We are looking for a crystal among 10 crystals that contain tantalum whose shear modulus is 106 GPa to within 4 GPa. The shear modulus is calculated for one candidate after another, using PET-MAD-S 1.6 in UPET 0.3.1. We begin with what earlier calculations tell us: the formation energy of every candidate, shown in the table below.

```
candidate          formation energy (eV/atom)
TaSi4C5 (R3m)                           -0.20
Ta3NbC2 (P3m1)                          -0.70
TaSi5Ge4C2 (Pm)                          0.26
Ta3WC2 (P-3m1)                          -0.56
TaW3 (P2/m)                             -0.06
TaNb6 (I4/mmm)                           0.00
TaSi5C6 (P3m1)                          -0.23
TaAl6Cu (P4/mmm)                        -0.15
Sc2TaVAl2As2 (Pm)                       -0.46
ZrTa5Au2 (P-4m2)                        -0.08
```

To choose among the candidates, we relied on a trend seen in earlier results for crystals that contain tantalum: a higher formation energy mostly goes with a lower shear modulus.

Our first choice is TaSi5Ge4C2, with a calculated shear modulus of 58 GPa.

The result is below the target. Following the rule of thumb, we turn to a lower formation energy and try TaW3 (-0.06 eV/atom), which gives 105 GPa.

This crystal is therefore the one we set out to find, with 106 GPa as the target, and no further candidates needed checking.